A search among crystals that contain phosphorus for a chosen estimated Vickers hardness

Among 9 crystals that contain phosphorus, I wanted to find one with an estimated Vickers hardness of 6.33 GPa, allowing 0.09 GPa. Rather than calculating all of them, I computed the estimated Vickers hardness with PET-MAD-S 1.6 in UPET 0.3.1 for one candidate after another.

For each candidate I already have the formation energy from previous calculations, which the following table lists.

| candidate | structure | formation energy (eV/atom) |
|---|---|---|
| Al2In4AsP5 | Pmm2 | -0.469 |
| AlGa3SbP3 | Amm2 | -0.402 |
| Ga8Sb3As2P3 | P3m1 | -0.323 |
| Al5As2P3 | Imm2 | -0.683 |
| AlGa3Sb3P | Cm | -0.274 |
| Al2GaSb2P | Imm2 | -0.328 |
| In5SbAs2P2 | I-4m2 | -0.325 |
| Ga2In4Sb3As2P | C2 | -0.287 |
| AlIn3Sb2P2 | Fmm2 | -0.290 |

My choice is guided by earlier results for crystals that contain phosphorus, in which those with a higher formation energy mostly show a lower estimated Vickers hardness.

I began with Ga2In4Sb3As2P, for which the estimated Vickers hardness comes out as 4.11 GPa. The result is below the target. Moving to a lower formation energy, I took Al5As2P3, at -0.683 eV/atom, which gives 6.71 GPa. Too high. The next choice is therefore Al2In4AsP5, with a higher formation energy of -0.469 eV/atom. Its result is 5.19 GPa. In all, I made three runs in this search. On the evidence of those runs and of the rule by which candidates were chosen, the crystal I was seeking should have a formation energy between -0.683 eV/atom and -0.469 eV/atom, but no candidate left untried lies in that interval. The closest value among my results was 6.71 GPa, obtained for Al5As2P3.